At which share of Si replaced by Ge does the mean nearest-neighbour distance of Si3Sn (P3m1) reach 2.4652 Å, within 0.0030 Å? Calculations with PBEsol in VASP are used to find out. No setting other than 0, 33.3, 66.7 and 100 % is available for a run.

Starting at 100 %, the calculation returns 2.5100 Å. A value too high at the extreme setting leaves settings on one side only. Of these, 33.3 % comes next. Its result is 2.4562 Å.

The results at 33.3 % and 100 % bracket the target, so the next run is at 66.7 %, between them. It yields 2.4635 Å. The target was 2.4652 Å. This result is within the tolerance, so no further run is needed.